Goal: among 12 films with (001) faces, find one with an ionisation energy of 4.814 eV, within 0.070 eV. Ionisation energy is calculated one candidate at a time with PBE in GPAW. Band gap of the candidates, from earlier calculations:

```
candidate        crystal structure                     film  band gap (eV)
KF(001)                          –   14 Å, K at the surface            5.2
CsAlBr4(001)                  Pnma                    5.1 Å            4.5
TlI(001)                 rock salt                    7.1 Å            2.8
HfNF(001)                      P-1                    5.3 Å            2.2
PbSe(001)                rock salt                   12.4 Å            1.0
Ge(001)                    diamond          8.5 Å, H-capped            1.1
Ca3Sn2Br10(001)                  –  11 Å, Sn at the surface            2.9
Zr2Hf3O10(001)                   –   8 Å, Zr at the surface            2.9
CsGaS2(001)                   C2/c                   16.6 Å            2.7
Na4SnS4(001)               P-42_1c                   14.0 Å            2.0
SnSe(001)                rock salt                    9.1 Å            0.3
Nb3N5(001)                    Cmcm                   10.3 Å            0.9
```

Earlier results for films with (001) faces show that a larger band gap mostly comes with a higher ionisation energy. This guides the choice of candidate.

Starting with SnSe(001), the ionisation energy comes out as 4.203 eV. Result too low. Next candidate Ge(001), band gap 1.1 eV, larger than before. Result 4.860 eV. Target met. This crystal ends the search after two runs.